## Pressure as a control parameter for the volume per atom of NaHf2BiO6 (P4/mmm)

Calculations with PBEsol in GPAW are used to locate the pressure at which NaHf2BiO6 (P4/mmm) has a volume per atom of 12.9 Å³, within 0.1 Å³. Calculations are available only at 0, 5, 10 and 20 GPa.

The first run, at 0 GPa, gives 13.6 Å³.

It is known that pressure lowers the volume per atom. Given a result that is too high, the search continued with 10 GPa, which gave 12.9 Å³.

This lies within the tolerance, and the search ends after two runs.